Search among crystals of three elements for a given density

Sought among 17 crystals of three elements: a density of 14.652 g/cm³, within 0.300 g/cm³. Candidates are calculated one at a time with PBE in GPAW. Mean atomic mass, already known, for each candidate:

```
candidate         structure  mean atomic mass (u)
BaIn2As2           P6_3/mmc                103.36
ZrCr3B2              P6/mmm                 44.81
KCO2                   Pbam                 20.78
SrCuF3                 P2/m                 41.63
KNbSe3                  R3m                 73.78
Ti3SiB2            P6_3/mmc                 32.22
ZnIn3Pt2                R3m                133.33
KSbP2                 Fd-3m                 55.70
MnFe2Co3               Cmmm                 57.24
AgAuHg2             Heusler                176.50
Li3AuBr4             I4/mmm                 67.18
CoMoSi4              P4/mmm                 44.54
MgCu2Sn            P6_3/mmc                 67.53
InAlSb2                  Cm                 96.33
KTaO3      cubic perovskite                 53.61
WMoSi4               P4/mmm                 65.36
Nb2GeSe                Imm2                 84.35
```

The search is guided by earlier results for crystals of three elements: where the mean atomic mass is higher, the density is mostly higher as well.

Starting with InAlSb2: density 6.197 g/cm³. Since the target is undershot, the next candidate is AgAuHg2, whose mean atomic mass is higher at 176.50 u, and it returns 14.446 g/cm³. This crystal is the one looked for, and the search ends here.